Determining the biaxial strain in the (001) plane that yields a target mean nearest-neighbour distance in Ti3Ta2CuRu4 (P4mm)

At which biaxial strain in the (001) plane does the mean nearest-neighbour distance of Ti3Ta2CuRu4 (P4mm) come to 2.6548 Å, within a tolerance of 0.0020 Å? Calculations with PBEsol, carried out in VASP, are used to answer this. Runs were possible at -0.8, 0, +0.8 and +1.6 % only, and the discussion below is confined to these settings.

As a starting point, the calculation at 0 % gives 2.6423 Å. At +1.6 %, the calculation gives 2.6588 Å. This setting was selected because the preceding value was too low and because stretching a crystal usually moves its atoms apart.

The results at 0 % and +1.6 % lie on either side of the target. Accordingly, +0.8 % is calculated next, giving 2.6501 Å. A linear interpolation between the results for +0.8 % and +1.6 % suggests that the target of 2.6548 Å would be reached at approximately +1.23 %. These two settings are neighbours, however, and neither yields a result within the tolerance, so the search ends without a match. The closer of them is +1.6 %, with 2.6588 Å.

The entries below correspond to the runs just described and are given in the order of execution.

| strain (%) | mean nearest-neighbour distance (Å) |
|---|---|
| 0 | 2.6423 |
| 1.6 | 2.6588 |
| 0.8 | 2.6501 |